I look for a volume per atom of 33.550 Å³, within 0.900 Å³, among 13 crystals of three elements. The calculations are done with PBE+D3(BJ) in VASP, one crystal at a time.

The following table gives the mean atomic mass of the candidates, which is known beforehand.

| candidate | mean atomic mass (u) |
|---|---|
| Re4Te5Se3 (Pm) | 135.0 |
| NiPS3 (C2/m) | 37.2 |
| TiIrBr6 (C2/c) | 89.9 |
| Bi2SeS2 (P-3m1) | 112.2 |
| NbBrN (P-3m1) | 62.3 |
| MgCuO2 (Amm2) | 30.0 |
| CdSnTe2 (R3m) | 121.6 |
| CrMoO6 (Pm) | 30.5 |
| CuSbS2 (Pnma) | 62.4 |
| GaInP2 (P-4m2) | 61.6 |
| WPCl (P-6m2) | 83.4 |
| Pt2SnS6 (P-31m) | 77.9 |
| MgZnO2 (Pmma) | 30.4 |

Among crystals of three elements, a higher mean atomic mass has mostly gone with a larger volume per atom in earlier results, so I let that steer the search. The first candidate is CdSnTe2. It gives 34.879 Å³. That is too high, so I turn to a crystal with a lower mean atomic mass: Bi2SeS2, at 112.2 u. It gives 33.174 Å³. This is close enough to the target of 33.550 Å³, so I stop here with this crystal after two runs.